At which biaxial strain in the (0001) plane does the volume per atom of YTe (WC type) reach 29.9 Å³, within 0.1 Å³? Calculations with PBE in VASP answer this. The available settings are limited to 0, +0.75, +1.5 and +2.25 %.

The first run, at 0 %, gives 29.6 Å³. So far the value was too low. The next setting, +0.75 %, lies on the side indicated by the fact that stretching a crystal usually gives it more volume. Its result was 29.9 Å³. This lies within the tolerance of the target, so the search ends.